For CdSe (wurtzite), the share of Se replaced by S that brings the density to 5.13 g/cm³ within 0.04 g/cm³ was sought through calculations with PBEsol in GPAW. Only the values 0, 25, 50, 75 and 100 % can be sampled in the calculations.

The calculation at 50 %, the first of the series, gave 5.31 g/cm³. As the value was too high and the direction of change was not yet known, a second run was made at 100 %. It gave 4.87 g/cm³. By a linear estimate, the target is reached at about 70 %. The run at the nearest setting, 75 %, yielded 5.10 g/cm³. This lies within the tolerance, and the search was ended after three runs.